Data on TaVWN3 (Amm2): lattice parameter c versus pressure

This section follows a search for the pressure that brings the lattice parameter c of TaVWN3 (Amm2) to 14.6837 Å, with a tolerance of 0.0040 Å, based on PBEsol runs in Quantum ESPRESSO. Runs are available at 0, 1.5, 3 and 6 GPa and at no other settings, which means the setting in question can only be one of these.

Starting at 0 GPa, the calculation gives 14.7074 Å. It is known that pressure usually shortens the lattice parameters. With the current value too high, this pointed the search toward 1.5 GPa, and the run there gave 14.6860 Å. This satisfies the tolerance, and the search is complete.